# The density of LaSb (rock salt) as the share of Sb replaced by As is varied

The task is to find the share of Sb replaced by As at which LaSb (rock salt) has a density of 6.27 g/cm³, to within 0.01 g/cm³, using calculations with PBEsol in VASP. You are limited to the settings 0, 25, 50, 75 and 100 %, and no runs can be made at values in between.

As a starting point we take 25 %, and the result is 6.39 g/cm³. That is above the target, but one point is not enough to know in which direction to move. A second run at 75 % gives 6.28 g/cm³. This lies within the tolerance of the target, so the search ends here.